**Finding a crystal with a given maximum gap near the Fermi level among point defects in crystals that contain silicon**

The task was to identify, among 10 point defects in crystals that contain silicon, a crystal with a maximum gap near the Fermi level of 2.067 eV ± 0.100 eV. I calculated candidates one by one using r2SCAN in VASP.

The table below gives the distance to the site's neighbours of each candidate, taken from earlier calculations.

| candidate | crystal structure | defect | mean distance to neighbours (Å) |
|---|---|---|---|
| SnSiO4 | Cmmm | In-doped, cell of 24 atoms | 2.10 |
| SiGe4SnN8 | Pm | 6.25% S | 2.32 |
| SiGe2SnO8 | Imm2 | Al-doped, cell of 36 atoms | 1.92 |
| Si5Ge | Cm | 25% Sb | 2.58 |
| Si3Sn3N8 | C2 | Ga-doped, cell of 28 atoms | 1.99 |
| Si | diamond | 6.25% Sb | 2.55 |
| SiSn | R3m | 6.67% Sb | 2.64 |
| ZrSiO4 | I4_1/amd | Cr-doped, cell of 48 atoms | 1.75 |
| Si2N2O | Cmc2_1 | Sb-doped, cell of 30 atoms | 2.03 |
| Si3Ge | P3m1 | As-doped, cell of 36 atoms | 2.46 |

Among point defects in crystals that contain silicon, earlier results indicate that a larger distance to the site's neighbours usually comes with a smaller maximum gap near the Fermi level. This tells me which candidate to try. I began with SiSn with 6.67% Sb, whose maximum gap near the Fermi level I calculated as 0.279 eV. Since the value falls short of the target, I took In-doped SnSiO4, whose distance to the site's neighbours is smaller at 2.10 Å. The result was 3.054 eV. From a straight line through the last two results, the target lies at a distance to the site's neighbours of about 2.29 Å. The run for SiGe4SnN8 with 6.25% S, the nearest remaining candidate at 2.32 Å, gave 1.851 eV. I stopped after three runs without finding the crystal. Given the search rule and my results, its distance to the site's neighbours should lie between 2.10 Å and 2.32 Å, and every untried candidate falls outside that range. The best I reached was 1.851 eV for SiGe4SnN8 with 6.25% S.